Selecting from crystals that contain iridium by their formation energies

The task is to find, among 11 crystals that contain iridium, one whose formation energy is −0.97 eV/atom within 0.07 eV/atom. Candidates are calculated one by one with PBE+U, using VASP 6.6.1. Earlier calculations give the volume per atom of each candidate, as listed in the following table.

| candidate | structure | volume per atom (Å³) |
|---|---|---|
| Eu4TlIr | F-43m | 32.92 |
| GdIr4As6 | C2/c | 19.22 |
| CrIr3O6 | Cmmm | 11.68 |
| EuIr4P4 | P4_2/nmc | 16.16 |
| Sr3NiIr2O9 | P6_3/mmc | 13.02 |
| Eu2Mg17Ir4 | I-42m | 22.11 |
| EuTmIr2Ge4 | Immm | 19.88 |
| KCr2Ir2O8 | C2/m | 12.46 |
| Sr4CrIr3O12 | P-1 | 12.54 |
| MnFeIr2O6 | C2/m | 12.06 |
| EuIr2P2 | P3_221 | 18.73 |

Previous results for crystals that contain iridium indicate that a larger volume per atom mostly comes with a higher formation energy. Candidates are chosen with this in mind. Calculated first, Eu2Mg17Ir4 has a formation energy of −0.20 eV/atom. This is too high, so a crystal with a smaller volume per atom comes next: Sr3NiIr2O9, with 13.02 Å³. It gives −2.05 eV/atom. The linear estimate from the last two results is a volume per atom of about 18.33 Å³. Closest to this among those left is EuIr2P2 at 18.73 Å³, giving −0.93 eV/atom. The crystal sought is therefore this one, found within the tolerance of the target after three runs.